The strain along [0001] under uniaxial stress at which Co2NiCu2 (P3m1) reaches the wanted mean nearest-neighbour distance

Our aim was to tune the strain along [0001] under uniaxial stress until the mean nearest-neighbour distance of Co2NiCu2 (P3m1) came within 0.001 Å of 2.434 Å. All runs were done in VASP 6.6.1 with PBEsol. Only the settings -1.5, -0.75, 0, +0.75 and +1.5 % were possible for the runs.

We started at 0 % and got 2.441 Å. Since stretching a crystal usually moves its atoms apart and our value was too high, it made sense to try −1.5 % next. That run gave 2.434 Å. This meets the target of 2.434 Å within the tolerance, which ends the search.